The aim is to establish the biaxial strain in the (001) plane for which the in-plane stress of Ge3N4 (Fd-3m) lies within 0.50 GPa of 3.89 GPa. To this end, runs at several settings were made with PET-MAD-S 1.6 in UPET 0.3.1. Only the settings -1.5, -0.75, +0.75 and +1.5 % are accessible to calculation.

Starting at -0.75 %, one obtains -3.18 GPa. The next run uses +0.75 % and gives 2.87 GPa. This setting was chosen because the value so far was too low, and more stretching needs more tensile stress. Since the last result approached the target without reaching it, the setting is moved further on, to +1.5 %, yielding 5.59 GPa. The search ends without a setting that satisfies the tolerance. The closest result, 2.87 GPa, belongs to +0.75 %. The target of 3.89 GPa lies between the results for +0.75 % and +1.5 %, and a straight line between them meets it at about +1.03 %.